The aim is to find the share of As replaced by P at which the lattice parameter b of Al4SbAs3 (Amm2) reaches 8.08 Å, within 0.01 Å. This is determined by a series of PBE calculations in SIESTA 5.4.2. Within this study, a crystal can be evaluated at 0, 33.3, 66.7 and 100 % only.

Starting at 0 %, one obtains 8.33 Å.

The first run used the extreme setting, and the value it gave is too high. Only settings on one side of the range remain, so 33.3 % is tried next. It gives 8.24 Å.

The last two results, joined by a straight line, point to about 93 %. Calculation at the nearest available setting, 100 %, returns 8.08 Å.

With this result inside the tolerance, the search is complete after three runs.

The following table summarises all runs in the sequence in which they were performed.

```
share replaced (%)  b (Å)
0                    8.33
33.3                 8.24
100                  8.08
```